### A target ionisation energy among sheets that contain sulfur

We look for a crystal among 16 sheets that contain sulfur whose ionisation energy is 8.145 eV, to within 0.050 eV. Candidates are calculated one by one with HSE03 in VASP. The crystal structures were relaxed beforehand with a different method, PBEsol.

For each candidate, the band gap from earlier calculations is as follows.

\begin{tabular}{lr}
\hline
candidate & band gap (eV) \\
\hline
HfSeS & 1.25 \\
PtS2 & 2.44 \\
Zr2Hf4Se7S5 & 1.20 \\
ZrPtSn2S8 & 1.70 \\
ZrHf3Se7S & 0.95 \\
WS2 & 2.29 \\
ZrTi3Se4S4 & 0.16 \\
HfS3 & 1.72 \\
Hf3SnSe7S & 0.69 \\
ZrHf2SeS5 & 1.59 \\
Hf2Se3S & 1.04 \\
Sn3Se3S2O & 1.79 \\
Sn3S2O4 & 3.78 \\
GeSnSb4S8 & 0.74 \\
Sn3Se4S2 & 1.56 \\
ZrS3 & 1.76 \\
\hline
\end{tabular}

We rely on a trend seen in earlier results for sheets that contain sulfur. Those with a larger band gap mostly have a higher ionisation energy. For the first candidate, Sn3Se4S2, the ionisation energy comes out as 6.618 eV. Since the value falls short of the target, Sn3S2O4 was taken next because of its larger band gap of 3.78 eV. The result is 8.154 eV. This is the crystal we were looking for, and the search ends here.